Search for the pressure at which BN (wurtzite) reaches a target lattice parameter c

For BN (wurtzite), the pressure is varied until the lattice parameter c is 4.196 Å within 0.003 Å. All runs use PET-OMAD-S in UPET. Runs are possible only at the following settings: 0, 4, 8 and 16 GPa.

The search starts at 16 GPa, with a result of 4.147 Å. The current value is too low. It is known that pressure usually shortens the lattice parameters. The next setting is therefore 4 GPa, giving 4.187 Å. By a straight line through the last two runs, the target lies near 1.3 GPa. At 0 GPa, the nearest available setting, the result is 4.201 Å. The search ends without a match. The results for 0 GPa and 4 GPa, which are neighbours, bracket 4.196 Å, yet both fall outside the tolerance. The closest is 0 GPa at 4.201 Å, and linear interpolation puts the target near 1.4 GPa.